### Matching a density within crystals of space group Cmmm

The goal is to find, among 14 crystals of space group Cmmm, one with a density of 11.672 g/cm³ ± 0.300 g/cm³. Each candidate is calculated with PET-OMAD-S in UPET. The candidates and their known mean atomic masses are listed here.

<table>
<tr><th>candidate</th><th>mean atomic mass (u)</th></tr>
<tr><td>LaSn2</td><td>125</td></tr>
<tr><td>W2S3O3</td><td>64</td></tr>
<tr><td>MgZnF4</td><td>28</td></tr>
<tr><td>AlTl</td><td>116</td></tr>
<tr><td>RuMo3Si8</td><td>51</td></tr>
<tr><td>Ta4Si3Ge</td><td>110</td></tr>
<tr><td>Al3Pd5</td><td>77</td></tr>
<tr><td>TaAl2</td><td>78</td></tr>
<tr><td>SnPb2Se3</td><td>128</td></tr>
<tr><td>AlIn</td><td>71</td></tr>
<tr><td>PdPt3</td><td>173</td></tr>
<tr><td>Hf4TiTaNb2Si8</td><td>85</td></tr>
<tr><td>HfSiSe4</td><td>87</td></tr>
<tr><td>CaCu2Pt3</td><td>125</td></tr>
</table>

Among crystals of space group Cmmm, a higher mean atomic mass has mostly gone with a higher density in earlier results. The search uses this to pick candidates.

1. For RuMo3Si8, the first candidate, the calculated density is 5.705 g/cm³.
2. The result is below the target. We move to a higher mean atomic mass and try Ta4Si3Ge (110 u), which gives 11.666 g/cm³.

This crystal matches the target of 11.672 g/cm³, and the search ends after two runs.